**Adjusting the strain along [010] under uniaxial stress to reach a target mean nearest-neighbour distance in Al5CoCu (Cm)**

We look for the strain along [010] under uniaxial stress at which Al5CoCu (Cm) has a mean nearest-neighbour distance of 2.4768 Å. A result within 0.0005 Å of this counts as a match. All runs use LDA in CP2K. Before we look for an answer, keep in mind that calculations can only be run at a fixed set of settings, namely -1.2, 0, +1.2 and +2.4 %.

As a starting point we choose +2.4 %, and the calculation gives 2.4865 Å. Let us use what we know from physics. The current value is too high, and stretching a crystal usually moves its atoms apart. That points us toward +1.2 %, and the calculation gives 2.4836 Å. If we draw a straight line through the last two results, it meets the target at roughly -1.6 %. We take the closest available setting, -1.2 %, and get 2.4769 Å. Because this is within the tolerance, the search is finished after three runs.